### Selection from crystals of space group P6_3mc on the basis of volume per atom

For a set of 11 crystals of space group P6_3mc, a candidate with a volume per atom of 25.100 Å³, within 0.500 Å³, was sought. The calculations were performed with VASP 6.6.1 and PBEsol, one candidate at a time.

The table below summarizes the mean atomic mass of the candidates, which was known prior to the search.

| candidate | mean atomic mass (u) |
|---|---|
| AlGa2P3 | 43 |
| NdCuSn | 109 |
| HfSiC2 | 58 |
| Zn2HgTe3 | 119 |
| HfSi2C3 | 45 |
| NdAuPb | 183 |
| LaAuSn | 152 |
| Zn3HgS4 | 66 |
| SiGe3 | 61 |
| CdCo2O3 | 46 |
| LiFeN | 26 |

Earlier results for crystals of space group P6_3mc show that those with a higher mean atomic mass mostly have a larger volume per atom. This trend was used to guide the choice of candidates. For SiGe3, the first candidate, the volume per atom was calculated as 21.935 Å³. The result lay below the target. Accordingly, a candidate with a higher mean atomic mass was selected, namely Zn3HgS4 (66 u), which gave 20.643 Å³. Contrary to expectation, the value obtained for Zn3HgS4 lies further from the target, showing that the mean atomic mass alone does not govern the outcome. The search was continued. Since the value fell short of the target, NdCuSn, with a higher mean atomic mass of 109 u, was calculated next, yielding 22.416 Å³. Fitting a straight line to the last two results pointed to a mean atomic mass of about 174 u. Next was NdAuPb, with 183 u, the nearest available. Result: 25.387 Å³. This crystal matches the target of 25.100 Å³ within the tolerance and was accordingly taken as the result of the search.